I want the biaxial strain in the (001) plane that brings the volume per atom of Sr3HfMn2O9 (P4/mmm) to 11.75 Å³, within 0.01 Å³, and I find it through PBEsol calculations in VASP 6.6.1. Calculations can be run at -2.25, -1.5, -0.75 and 0 %, but not at values in between or beyond these.

The first run, at 0 %, gives 11.90 Å³. The value so far is too high. Since stretching a crystal usually gives it more volume, I moved to -0.75 %, which gave 11.85 Å³.

Drawing a straight line through the last two points, I expect the target at about -2.25 %. The run at -2.25 %, the nearest setting, gives 11.75 Å³. The search is complete after three runs, as the result falls within the tolerance.